Target change in volume per atom in point defects in crystals that contain sulfur

Goal: find one of 8 point defects in crystals that contain sulfur with a change in volume per atom of 0.9 %, within 0.2 %. Candidates are calculated one by one with SevenNet-0 in SevenNet 0.13.0. The following table gives the known distance to the site's neighbours of the candidates. All values are from earlier calculations.

| candidate | crystal structure | defect | mean distance to neighbours (Å) |
|---|---|---|---|
| CdPb2SeS2 | P3m1 | Ga-doped, cell of 24 atoms | 2.7442 |
| HgS | zinc blende | N-doped, cell of 32 atoms | 2.2047 |
| Mg2HgSeS2 | P3m1 | Br-doped, cell of 24 atoms | 2.8892 |
| GaMo4S8 | F-43m | W-doped, cell of 26 atoms | 2.5875 |
| MnCu2SnS4 | I-42m | 25% Mg | 2.4460 |
| CdS2 | Pa-3 | 12.5% Cl | 2.6958 |
| InCuTeS | R3m | Ni-doped, cell of 28 atoms | 2.4115 |
| Cd3Hg3SeS5 | P3m1 | 20% Bi | 2.9258 |

Among point defects in crystals that contain sulfur, a larger distance to the site's neighbours mostly goes with a larger change in volume per atom. Earlier results show this, and the search uses it.

First candidate: Ni-doped InCuTeS. Result: -0.8 %. Too low. We pick a candidate with a larger distance to the site's neighbours, W-doped GaMo4S8 (2.5875 Å). The result is 0.0 %. The last two results give a linear estimate: a distance to the site's neighbours of about 2.7855 Å. Of the candidates left, Ga-doped CdPb2SeS2 is closest, at 2.7442 Å. It gives 0.3 %. Below the target, so we move to a larger distance to the site's neighbours. Br-doped Mg2HgSeS2 has 2.8892 Å and gives 1.3 %. After four runs, the search stopped without a hit. The expected range for the distance to the site's neighbours is 2.7442 Å to 2.8892 Å. This follows from the results and the rule used to pick candidates. No untried candidate is inside this range. The best result was 1.3 %, for Br-doped Mg2HgSeS2.